## Finding the strain along [001] under uniaxial stress at which Ga2AsP (Cm) reaches a target transverse strain

For Ga2AsP (Cm), the aim is to find the strain along [001] under uniaxial stress at which the transverse strain comes to −0.230 %, within 0.040 %, using PBEsol calculations in VASP. Only the settings -1.6, -0.8, +0.8 and +1.6 % were available for the runs.

With +1.6 % as the first setting, the result is −0.423 %. It is known that a crystal that is stretched in one direction usually shrinks across it. With the present value too low, the next run therefore uses −0.8 %, which yields 0.219 %. The last two runs, joined by a straight line, place the target at about +0.88 %. At +0.8 %, the nearest setting to that, the result is −0.215 %. This is within the tolerance, so the search ends here.